Density as a selection criterion for crystals that contain zirconium

The task is to find, among 11 crystals that contain zirconium, one with a density of 7.338 g/cm³ ± 0.200 g/cm³. The candidates are calculated one after another with PBEsol in Quantum ESPRESSO 7.5. The search is guided by the mean atomic mass, which is known for all candidates:

```
candidate      structure  mean atomic mass (u)
ZrSnS2              R-3m                  68.5
ZrTiTa2Si4          Pmmm                  76.7
ZrHfTi2Si4Ge4         C2                  64.0
ZrTaTe2Se2          P2/m                 114.2
Zr4CN3              R-3m                  52.4
Zr2TaNbO8          P-4m2                  48.7
ZrHfNbN3           P-3m1                  67.4
KSrZrNbO6          F-43m                  40.7
Zr3Nb3Hg2            R32                 119.2
ZrTiSn2O6         P4/mmm                  47.3
ZrTiNb2O8         I4/mmm                  37.7
```

The choice is guided by a trend seen in earlier results for crystals that contain zirconium: where the mean atomic mass is higher, the density is mostly higher.

The calculation for KSrZrNbO6, the first candidate, gives a density of 5.044 g/cm³. The value is too low. Moving to a higher mean atomic mass, we calculate ZrTiTa2Si4, whose mean atomic mass is 76.7 u, and obtain 8.161 g/cm³. From a linear estimate, the target corresponds to a mean atomic mass of roughly 67.2 u. We therefore calculate ZrHfNbN3, whose mean atomic mass of 67.4 u is nearest to this, and obtain 10.000 g/cm³. With ZrHfNbN3, the value went in the wrong direction. The mean atomic mass evidently does not decide the result on its own, and the search goes on. A candidate with a lower mean atomic mass should bring the value down. The next one is ZrTiSn2O6, whose mean atomic mass is 47.3 u, and it gives 6.070 g/cm³. A linear estimate places the target near a mean atomic mass of 53.8 u. The next candidate is Zr4CN3 (52.4 u), the closest of those remaining, with a result of 7.226 g/cm³. The search ends here after five runs: this crystal meets the target.